In this example we had 8 crystals that contain zinc and wanted to find one with a formation energy of -0.406 eV/atom, within 0.030 eV/atom. We calculated the formation energy with PET-OMat-S in UPET, one candidate at a time. For each candidate, the volume per atom was available from earlier calculations, and we gathered these values into the table below.

| candidate | structure | volume per atom (Å³) |
|---|---|---|
| Mg2ZnAs2 | I4/mmm | 23.638 |
| Mg2Zn2SeS3 | Pmm2 | 22.498 |
| LiZnBe2Al2 | Pm | 14.310 |
| TiMnZnPb | Pmm2 | 17.883 |
| ZnPbSbP | Pmm2 | 29.224 |
| Ti3Zn5 | P4/mmm | 15.321 |
| ZnCd3Te3Se | R3m | 32.987 |
| ZnPb2Te2Se | P3m1 | 31.266 |

Our choice was guided by earlier results for crystals that contain zinc. In those, a larger volume per atom had mostly come with a lower formation energy.

We began with TiMnZnPb and obtained a formation energy of 0.159 eV/atom.

Too high. We moved to a crystal with a larger volume per atom and chose ZnPbSbP, at 29.224 Å³. Its result was 0.058 eV/atom.

The result was above the target. We therefore picked ZnCd3Te3Se, with a larger volume per atom of 32.987 Å³, and got -0.489 eV/atom.

A straight line through the last two results gave about 32.416 Å³ for the volume per atom we needed. The closest candidate still available was ZnPb2Te2Se, at 31.266 Å³, and it gave -0.363 eV/atom.

After four runs, the search ended without finding the crystal. The results, together with the rule we followed, put its volume per atom between 31.266 Å³ and 32.987 Å³. None of the remaining candidates lay in that window. The nearest value we obtained was -0.363 eV/atom, for ZnPb2Te2Se.